Target lattice parameter a of SbSeI (Pnma) by varying the share of Se replaced by S

Using UPET and PET-MAD-S 1.6+D3(BJ), we sought the share of Se replaced by S at which the lattice parameter a of SbSeI (Pnma) comes to 8.62 Å, with a tolerance of 0.01 Å. Runs are available only at 0, 25, 50, 75 and 100 %.

A first calculation at 100 % yields 8.56 Å. Since the first run was already at an end of the range and came out too low, all remaining settings lie on one side. 50 % is next and gives 8.67 Å. A straight line through the last two runs reaches the target near 73 %. The nearest available setting, 75 %, gives 8.62 Å. That is within tolerance, so no further run is needed. The search took three runs.